## Determination of the biaxial strain in the (001) plane that gives TiAlPt2 (P4/mmm) a prescribed maximum zone-centre phonon frequency without LO shift

This entry determines the biaxial strain in the (001) plane at which TiAlPt2 (P4/mmm) attains a maximum zone-centre phonon frequency without LO shift of 332 cm⁻¹, within a tolerance of 1 cm⁻¹. The calculations use PET-MAD-S 1.6 and were run in UPET. The available settings are restricted to -3, -2, -1 and 0 %, and no intermediate values can be computed.

Starting at -3 %, one obtains 349 cm⁻¹.

The next run uses -1 % and gives 339 cm⁻¹. It was chosen because the first run, at a setting at one end of the range, had given a value that was too high, which left only settings on one side.

A straight line through the last two runs reaches the target at about +0.4 %. The nearest available setting is 0 %, which gives 332 cm⁻¹.

It agrees with the target of 332 cm⁻¹ within the tolerance, which concludes the search.